## Tuning the band gap of AlN (wurtzite) by thickness of a film with (10-10) faces

At which thickness of a film with (10-10) faces does AlN (wurtzite) reach a band gap of 2.554 eV, within 0.004 eV? We answer this with PBE+D3(BJ) calculations in CP2K. Before these calculations, the crystal structures were relaxed with PBEsol. Runs can only be done at 5.4, 8.1, 10.8 and 13.5 Å.

First, at 10.8 Å: 2.654 eV. Too high so far. To find the right direction, a second run at 5.4 Å is made, giving 2.555 eV. Since this falls within the tolerance, no further run is needed.